A hunt through crystals that contain aluminium for a given effective hole mass

We have 9 crystals that contain aluminium and want one with an effective hole mass of 2.496 mₑ, give or take 0.090 mₑ. Each candidate gets its own PBEsol calculation in VASP.

Earlier calculations already give the minimum direct gap of each candidate, listed below.

| candidate | minimum direct gap (eV) |
|---|---|
| AlIn2As2P (P3m1) | 0.5 |
| AlCuCl4 (P-42c) | 2.8 |
| YAl3In2N6 (Cm) | 1.6 |
| Al3InSb4 (P-4m2) | 0.9 |
| YAl2InN4 (Pmmm) | 1.2 |
| AlGaInN3 (P2_1) | 1.7 |
| AlFeO3 (R32) | 0.7 |
| GaAlSb2 (Pmn2_1) | 0.7 |
| Al2CdSe4 (spinel) | 1.4 |

The search draws on a trend in earlier results for crystals that contain aluminium. Those with a larger minimum direct gap mostly show a larger effective hole mass.

The first candidate is Al3InSb4, and its effective hole mass comes out at 0.137 mₑ. That is too low, so we pick a crystal with a larger minimum direct gap: AlCuCl4, with 2.8 eV. It gives 2.529 mₑ. The result meets the target of 2.496 mₑ, so this crystal is the answer.